We look for a phonon-limited resistivity at 300 K of 4.19 μΩ cm, to within 0.80 μΩ cm, among 12 crystals that contain silver, calculating the candidates one by one with r2SCAN in the unnamed code. For each candidate, the Drude plasma energy is available from previous calculations and is listed below.

```json
[
  {"candidate": "AlAg2 (Cmcm)", "Drude plasma energy (eV)": 7.5},
  {"candidate": "InAgAu2 (I-4m2)", "Drude plasma energy (eV)": 7.6},
  {"candidate": "InAg3 (I4/mmm)", "Drude plasma energy (eV)": 8.7},
  {"candidate": "Cu3AgPt2 (P3m1)", "Drude plasma energy (eV)": 7.1},
  {"candidate": "AlAgPtRu (F-43m)", "Drude plasma energy (eV)": 5.2},
  {"candidate": "SrCuAgGe2 (I-4m2)", "Drude plasma energy (eV)": 5.6},
  {"candidate": "TiAg (P-3m1)", "Drude plasma energy (eV)": 2.5},
  {"candidate": "Ti2Ag (I4/mmm)", "Drude plasma energy (eV)": 4.0},
  {"candidate": "AgAu3 (Cmmm)", "Drude plasma energy (eV)": 8.7},
  {"candidate": "Cu3Ag (I4/mmm)", "Drude plasma energy (eV)": 9.1},
  {"candidate": "AgPt (WC type)", "Drude plasma energy (eV)": 7.2},
  {"candidate": "In3Ni2Ag (Cmmm)", "Drude plasma energy (eV)": 5.6}
]
```

Among crystals that contain silver, a higher Drude plasma energy has mostly gone together with a lower phonon-limited resistivity at 300 K in earlier results. This helps us decide which candidate to try. Ti2Ag goes first, with a phonon-limited resistivity at 300 K of 22.38 μΩ cm. The value is too high. SrCuAgGe2 has a higher Drude plasma energy, namely 5.6 eV, so it comes next, giving 12.68 μΩ cm. The straight line through the last two results meets the target at a Drude plasma energy of about 7.0 eV, so Cu3AgPt2, with 7.1 eV, comes next. It gives 3.63 μΩ cm. With this result inside the tolerance, the search has found its crystal after three runs.